Search among 14 crystals that contain zinc for a volume per atom of 11.515 Å³, within 0.500 Å³. Each volume per atom is calculated separately, with SevenNet-0 in SevenNet. Known beforehand: the mean atomic mass of every candidate.

```
candidate          mean atomic mass (u)
LaZnNi (P-62m)                       88
Zn3Sb2P4 (P-43m)                     63
Na2MnZnP2 (P-4m2)                    38
ZnGeAs2 (R3m)                        72
HfZn2SnO6 (R3)                       52
ZnHgSeS (P3m1)                       94
ZnPt3SO5 (Pm)                        76
MgZn3O4 (Imm2)                       36
Lu2Zn17 (R-3m)                       77
ZnAl4CdO8 (Amm2)                     30
Ba2ZnS3 (P-6)                        73
ZnCd5O6 (P-3m1)                      60
EuZn2Ge2 (I4/mmm)                    86
Zn2CdSeS2 (P3m1)                     64
```

The choice rests on earlier results for crystals that contain zinc. In these, the mean atomic mass and the volume per atom mostly rise together.

1. The first candidate is ZnPt3SO5. Its volume per atom comes out at 12.861 Å³.
2. Since the result is too high, the next candidate has a lower mean atomic mass. This is ZnGeAs2, with 72 u. Its result: 23.745 Å³.
3. For ZnGeAs2 the value went the wrong way. The rule of thumb failed here. The mean atomic mass is not the only factor. The search continues. Since the result is too high, the next candidate has a lower mean atomic mass. This is Na2MnZnP2, with 38 u. Its result: 18.628 Å³.
4. Too high. Next comes a crystal with a lower mean atomic mass, ZnAl4CdO8 (30 u). Result: 9.379 Å³.
5. Draw a straight line through the last two results. The target falls at a mean atomic mass of roughly 32 u. Next: MgZn3O4, with 36 u. It gives 11.764 Å³.

The tolerance is met, so this is the crystal we wanted.